# Volume per atom of La4Pb3 (I-43d) versus share of Pb replaced by Sn: search for a target value

Target: a volume per atom of 33.481 Å³ for La4Pb3 (I-43d), within 0.050 Å³. The share of Pb replaced by Sn is varied, and each run is calculated with WC in SIESTA. The available settings are limited to 0, 16.7, 66.7, 83.3 and 100 %.

Starting at 83.3 %, the result is 32.815 Å³. The value is too low. With a single run the direction is unclear, so a second run is made at 66.7 %. It gives 32.961 Å³. The last two runs, joined by a straight line, point to about 8 %. The nearest setting, 0 %, gives 33.601 Å³. By linear estimate from the last two runs, the target lies at about 13 %. The run at 16.7 %, the nearest setting available, gives 33.454 Å³. This is within tolerance of the target, 33.481 Å³, and the search ends after four runs.